### Search over thickness of a film with (110) faces for a target minimum direct gap of GaP (zinc blende)

At which thickness of a film with (110) faces does the minimum direct gap of GaP (zinc blende) come to 2.001 eV, within 0.020 eV? Runs with PBEsol in VASP were made to find out. Runs were possible only at the following settings: 3.8, 9.6, 15.4 and 21.1 Å.

A first run at 15.4 Å gave 1.609 eV. Too low so far. One run alone could not show the direction, and a second was made at 9.6 Å, with 1.615 eV.

This moved toward the target without reaching it, so the search went further, to 3.8 Å, which gave 1.995 eV. This was close enough to 2.001 eV, and the search was closed after three runs.